The task is to find the share of Br replaced by Cl at which Mg2AsBr (R-3m) has a lattice parameter c of 19.54 Å, to within 0.04 Å. The calculations use PBE in VASP. The runs were limited to 0, 25, 50, 75 and 100 %, and any answer has to be chosen from among these settings.

The first run, at 100 %, gives 18.97 Å. Run one used an extreme setting and fell short of the target. With only one direction left to try, 50 % came next and gave 19.38 Å. The last two results, joined by a straight line, reach the target at about 30 %. Taking the nearest available setting, 25 %, gives 19.56 Å. The value is within the tolerance, which completes the search after three runs.